# Finding a crystal with a chosen band gap among crystals that contain phosphorus

Among 11 crystals that contain phosphorus, one with a band gap of 0.93 eV, within 0.09 eV, is to be found. Candidates are calculated one by one with LAK in VASP. A relaxation with PBEsol preceded these calculations and provided the crystal structures.

To guide the search, we use the mean atomic mass of each candidate, which is already available:

| candidate | mean atomic mass (u) |
|---|---|
| AlIn2SbP2 (P3m1) | 73.39 |
| Na2CuP (Cmcm) | 35.12 |
| AlIn3P4 (I-42m) | 61.92 |
| ScP (rock salt) | 37.97 |
| SrTaP2Br (Ima2) | 82.08 |
| CdSnP2 (R3m) | 73.27 |
| GaIn3AsP3 (R3m) | 72.75 |
| FePO3 (R3m) | 26.96 |
| InSbAsP (Pmm2) | 85.62 |
| Ga2AsP (Pmc2_1) | 61.34 |
| Al2AsP (F-43m) | 39.96 |

For crystals that contain phosphorus, earlier results suggest that the band gap tends to be smaller when the mean atomic mass is higher. We let this guide the search. Starting with AlIn3P4, we find a band gap of 2.30 eV. This is too high, so we turn to a crystal with a higher mean atomic mass: InSbAsP, with 85.62 u. It gives 0.00 eV. Drawing a straight line through the last two points, we expect the target near a mean atomic mass of 76.04 u. The closest remaining candidate is AlIn2SbP2, at 73.39 u, which yields 0.34 eV. The result is below the target. The next candidate should have a lower mean atomic mass, so we take GaIn3AsP3 (72.75 u) and obtain 0.90 eV. That matches the target of 0.93 eV, and the search is complete.